Tuning the lattice parameter c of TiGeO4 (P-4m2) by pressure

Using VASP with PBE, we search for the pressure giving TiGeO4 (P-4m2) a lattice parameter c of 5.3545 Å, within 0.0200 Å. We can run at 0, 2, 4 and 8 GPa only.

At 8 GPa, the first result is 5.3154 Å. So far the result is too low. Given that pressure usually shortens the lattice parameters, 2 GPa is the natural next step, and it gives 5.4970 Å. The target lies between the results at 2 GPa and 8 GPa, so the next run is at 4 GPa. It gives 5.4246 Å. The search ends without a match. Between the neighbouring settings 4 GPa and 8 GPa the results bracket 5.3545 Å, but both miss the tolerance. 8 GPa comes closest at 5.3154 Å. Interpolating linearly, the target would be reached at about 6.6 GPa.

For reference, all runs appear in the following table in order of execution.

\begin{tabular}{lr}
\hline
pressure (GPa) & c (Å) \\
\hline
8 & 5.3154 \\
2 & 5.4970 \\
4 & 5.4246 \\
\hline
\end{tabular}